### Which biaxial strain in the (110) plane gives Sr2ZrSnO6 (P4/m) the band gap we want

Take Sr2ZrSnO6 (P4/m). Which biaxial strain in the (110) plane gives it a band gap of 3.31 eV, to within 0.01 eV? We'll find out by running PBEsol in GPAW. The choices are -1, -0.5, 0, +0.5 and +1 %. Those are the only settings we can run.

At 0 %, the result is 3.33 eV. That's our starting point. We're above the target. Which way to move? One run can't say. So we try -0.5 %, and get 3.39 eV. That step went the wrong way. So we go to the other side, to +0.5 %. That gives 3.27 eV. We cannot meet the target of 3.31 eV with any setting. The two neighbours 0 % and +0.5 % bracket it. Each one misses. The closer one is 0 %, at 3.33 eV. Straight-line interpolation gives about +0.17 %.